Among 8 films that contain hafnium, we want one with a density of states near the Fermi level of 0.8 states/eV per atom, give or take 0.1 states/eV per atom. The calculations use LDA in VASP and treat one candidate per run. We start from the mean nearest-neighbour distance of the candidates, taken from earlier calculations and collected in the table below.

```
candidate        crystal structure                     film  mean nearest-neighbour distance (Å)
Hf10Ga2Si3(101)                  –  10 Å, Ga at the surface                               2.6825
Hf10Al2Si3(101)                  –  10 Å, Al at the surface                               2.6892
Hf2Ti3Si5(010)                   –  10 Å, Hf at the surface                               2.6057
HfTiAg(001)                      –  12 Å, Hf at the surface                               2.8095
Hf10Si3Ge2(101)                  –  10 Å, Ge at the surface                               2.6821
HfRu(110)                        –   9 Å, Hf at the surface                               2.6783
HfN(001)                 rock salt                    6.8 Å                               2.1744
HfTi2N2O(110)                 I4mm                    4.3 Å                               2.0756
```

Among films that contain hafnium, a larger mean nearest-neighbour distance has mostly gone with a higher density of states near the Fermi level in earlier results, and the search uses this to choose the next candidate.

First up is HfRu(110), with a result of 0.6 states/eV per atom. That is too low, so the next candidate has a larger mean nearest-neighbour distance: HfTiAg(001), with 2.8095 Å. It gives 1.1 states/eV per atom. A linear estimate based on the last two results points to a mean nearest-neighbour distance of about 2.7308 Å. The nearest candidate still available is Hf10Al2Si3(101), with 2.6892 Å. It gives 0.8 states/eV per atom. That is close enough: Hf10Al2Si3(101) gives 0.8 states/eV per atom. The search took three runs.